# Finding the pressure that gives CaSnO3 (R-3) the wanted minimum direct gap

At which pressure does the minimum direct gap of CaSnO3 (R-3) come to 3.47 eV, within 0.02 eV? Calculations with PBEsol in VASP answer this. Keep in mind that calculations are possible at 0, 3, 6, 9 and 12 GPa only.

The search begins at 0 GPa, which gives 3.34 eV. Since the starting setting was an extreme one and its result came out too low, the search can only move in one direction. Trying 6 GPa gives 3.57 eV.

A straight line through the last two runs reaches the target at about 3.4 GPa. The nearest available setting is 3 GPa, which gives 3.47 eV. With this, the result is within the tolerance and we stop after three runs.